The question is which of 15 crystals of space group Cm reaches a band gap of 0.69 eV, give or take 0.06 eV. Each candidate gets its own LDA calculation in GPAW. The geometries come from an earlier relaxation with PBEsol.

The table below gives the mean atomic mass for all candidates, known in advance.

| candidate | mean atomic mass (u) |
|---|---|
| AlGaInAs3 | 72.72 |
| Sn2TeS | 99.27 |
| MgMnTeSe | 71.45 |
| AlInO3 | 37.96 |
| LiMnTeSe | 67.11 |
| Cd7HgSe8 | 101.20 |
| Al4Ga3As5P2 | 53.83 |
| Ga3InP4 | 55.99 |
| Ta3Nb3As2P4 | 91.28 |
| AlIn5As2N4 | 67.25 |
| CdSnO2 | 65.78 |
| Ga4InAs2P3 | 63.65 |
| Al5GaP6 | 32.54 |
| AlGa2InS6 | 47.36 |
| Sc3ZrHf4Si4Ge4 | 83.93 |

For crystals of space group Cm, a higher mean atomic mass has mostly gone with a smaller band gap in earlier results, so that's a useful guide here.

We begin with AlInO3 and get a band gap of 2.00 eV. Too high. Next is Sc3ZrHf4Si4Ge4, whose mean atomic mass is higher at 83.93 u, and it gives 0.00 eV. A linear estimate from the last two runs points to a mean atomic mass of around 68.07 u. So next is AlIn5As2N4, at 67.25 u, and the result is 0.00 eV. This is too low. A crystal with a lower mean atomic mass is next. This is Al4Ga3As5P2, with a mean atomic mass of 53.83 u. It gives 1.33 eV. Fitting a straight line through the last two results, we'd want a mean atomic mass of roughly 60.29 u. Ga4InAs2P3 comes closest among the rest at 63.65 u. It gives 0.69 eV. This crystal fits, and the search ends after five runs.